How pressure controls the elastic constant C11 of InP (zinc blende)

The task: find the pressure at which the elastic constant C11 of InP (zinc blende) comes to 115 GPa, within 1 GPa. The runs use PET-OMAD-S in UPET. The choice of settings is fixed. Calculations can be done at 0, 2, 4 and 6 GPa, and at no other values.

At 0 GPa, the first run gives 90 GPa. The first run used the setting at one end of the range. Its result was too low. Only settings on one side remain, so 2 GPa comes next. It gives 101 GPa. A straight line through the last two runs reaches the target near 4.5 GPa. The closest available setting is 4 GPa. It gives 108 GPa. By a straight line through the last two points, the target lies at about 6.0 GPa. The run at 6 GPa, the nearest setting, gives 115 GPa. It meets the tolerance. In total the search took four runs.